### Finding the thickness of a film with (0001) faces that gives SiO2 (P3_221) a wanted band gap

We want the band gap of SiO2 (P3_221) to be 3.67 eV, within 0.01 eV, and vary the thickness of a film with (0001) faces to get there. The calculations use PBEsol in VASP 6.6.1. The calculations are limited to 5.5, 7.3, 9.1 and 10.9 Å, and no other settings are possible.

Starting at 5.5 Å, the value comes out as 3.48 eV. Next run: 9.1 Å, which gives 3.67 eV. It was chosen because the first run used a setting at one end of the range and gave too low a value, so all remaining candidates lie on one side. With 3.67 eV at 9.1 Å, the target is met. In total two runs were made.